For InS (single layer) we ask which strain along the line at right angles to a shortest lattice vector under uniaxial stress gives a band gap of 1.87 eV within 0.01 eV. The answer comes from a series of LDA calculations carried out in the unnamed code. Keep in mind that runs are possible only at 0, +0.8, +1.6 and +3.2 %.

The first run, at 0 %, gives 1.92 eV.

The first run used a setting at one end of the range, and its value came out too high. That leaves only settings on one side, so the next run uses +0.8 %, which gives 1.87 eV.

That is within the tolerance, and the search ends here.